# Finding the strain along [100] under uniaxial stress that gives La2Ga8Co (P4/mmm) the wanted transverse strain

I looked for the strain along [100] under uniaxial stress at which La2Ga8Co (P4/mmm) has a transverse strain of 0.42 %, allowing 0.04 % either way, using PBEsol in GPAW. As it stands, we can compute results at -2, -1, +1 and +2 % and at no other settings.

At −1 %, the first calculation gave 0.21 %.

With the result too low, I relied on the fact that a crystal that is stretched in one direction usually shrinks across it. That points towards −2 %, which gave 0.44 %.

As this is within the tolerance, no further runs were needed. The search took two runs in total.